Searching crystals of space group F-43m for a crystal with a given mean nearest-neighbour distance

Among 11 crystals of space group F-43m, we look for a mean nearest-neighbour distance of 2.6788 Å within 0.0300 Å, running LDA calculations in VASP 6.6.1 for one candidate at a time.

For every candidate, the mean atomic mass is known in advance. The table lists it.

```
candidate   mean atomic mass (u)
Zn4SO7                      33.8
MnFeCoSi                    49.5
InCu4Ag                     79.5
CsRbW4O12                   63.7
Zn4TeO7                     41.8
RbCaHfNbO6                  49.3
Zn4WO7                      46.4
GaAlSb2                     85.1
CsKWF6                      52.2
Cu2AgSb                     89.2
Zn4SeO7                     37.7
```

For crystals of space group F-43m, earlier results show that the mean nearest-neighbour distance mostly rises with the mean atomic mass, with a higher mean atomic mass giving a larger mean nearest-neighbour distance. This steers the search. Our first calculation, for Zn4SO7, yields a mean nearest-neighbour distance of 1.7568 Å. Too low. We therefore turn to GaAlSb2, whose mean atomic mass is higher at 85.1 u, and obtain 2.6333 Å. A linear estimate from the last two results suggests a mean atomic mass of roughly 87.8 u. The closest remaining candidate is Cu2AgSb, with 89.2 u, whose calculation yielded 2.7312 Å. The search ends without a match. The results so far and the rule that guides the search place the wanted crystal at a mean atomic mass between 85.1 u and 89.2 u, but none of the untried candidates falls in that range. The closest result is that of GaAlSb2, at 2.6333 Å.